The task is to find which of 10 crystals of space group R3 has a minimum direct gap of 2.694 eV, to within 0.100 eV. The minimum direct gap is calculated for one candidate at a time with LDA in VASP 6.6.1.

Values of formation energy from earlier calculations are available for all candidates and are given here.

| candidate | formation energy (eV/atom) |
|---|---|
| Mg2ZrGeO6 | -3.001 |
| TiMn2SnO6 | -2.156 |
| NaTaNbCuO6 | -2.599 |
| KLiNb2O6 | -2.769 |
| Mg2TiGeO6 | -2.947 |
| AlGaIn2O6 | -2.337 |
| KLiTaNbO6 | -2.948 |
| ZrPbBi2O6 | -2.106 |
| Mg2HfGeO6 | -3.046 |
| TiPbBi2O6 | -2.014 |

Earlier results for crystals of space group R3 show that those with a higher formation energy mostly have a smaller minimum direct gap. This guides the choice of candidates.

NaTaNbCuO6 was calculated first and gives 0.822 eV. The value falls short of the target. We therefore moved to Mg2ZrGeO6, whose formation energy is lower at -3.001 eV/atom, and obtained 4.205 eV. The straight line through the two latest results meets the target at a formation energy of about -2.821 eV/atom. Among the remaining crystals KLiNb2O6, with -2.769 eV/atom, is closest, and its result is 2.676 eV. This crystal fits the target, and the search stops here.